## Screening single layers for a chosen electron affinity

Out of 13 single layers, we wanted the one whose electron affinity is 4.2 eV, give or take 0.1 eV. Each candidate was calculated in turn with HSE06, using VASP. The structures were not relaxed with the same method. That step had been done with PBEsol beforehand. The table below lists the band gap for each candidate, as known from earlier calculations.

```
candidate    band gap (eV)
ZnCl2                6.279
AlN                  4.041
SnBi2Te4             1.099
Zr3Se2S4             1.444
Ge4TeSe3             1.143
CdF2                 5.992
Sb2O3                4.651
Zr2Hf2Se5S3          1.255
GeSnSb4Se8           0.691
ZrPtSe4              0.681
Ge2BrN               1.260
GeP                  2.383
GeS                  1.837
```

For single layers, earlier results suggest a trend: the band gap and the electron affinity tend to move in opposite directions, so those with a larger band gap mostly have a smaller electron affinity. This guides which one to pick. The search begins with Ge4TeSe3. Its electron affinity is 3.2 eV. The result is below the target. I therefore moved to a crystal with a smaller band gap, namely ZrPtSe4 (0.681 eV), which gives 4.7 eV. From a linear estimate based on the last two results, a band gap of about 0.835 eV is needed. Among the remaining crystals GeSnSb4Se8, at 0.691 eV, is nearest to that. It gives 4.7 eV. Too high, so the next choice is a crystal whose band gap is larger. That is SnBi2Te4, at 1.099 eV, and it comes out at 4.3 eV. This crystal is the answer, since its result is within the tolerance of the target.